Selection among crystals that contain sulfur by mean nearest-neighbour distance

Among 14 crystals that contain sulfur, we seek a crystal whose mean nearest-neighbour distance equals 2.35 Å to within 0.02 Å. Candidates are calculated one after the other with vdW-DF-C09, using SIESTA. The candidates are listed below with their mean atomic mass, which is known beforehand.

```
candidate   structure  mean atomic mass (u)
VWTe2S2          P3m1                    92
Bi2Sb2S3         R-3m                   108
Al3S4           Fd-3m                    30
Ti2FeSeS3          Cm                    47
NbTeS             R3m                    84
MoS2              R3m                    53
Ga2Cu2SeS3         C2                    55
Sn2TeS3          P3m1                    77
IrSO             Cmmm                    80
GaIn2S4          P3m1                    61
GaSb3Te2S4         Cm                    82
Sn2Se3S          Fmm2                    84
Co5CuS8         F-43m                    44
Hg2SeS           P3m1                   128
```

Earlier results for crystals that contain sulfur show that those with a higher mean atomic mass mostly have a larger mean nearest-neighbour distance. This guides the choice of the next candidate. The first candidate is Co5CuS8, whose mean nearest-neighbour distance comes out as 2.19 Å. The value lies below the target. Choosing a higher mean atomic mass, the next candidate is GaIn2S4 at 61 u, giving 2.47 Å. The result exceeds the target. The next candidate is therefore Ti2FeSeS3, whose mean atomic mass is lower at 47 u. Its result is 2.34 Å. This crystal is therefore the one sought, and the search ends.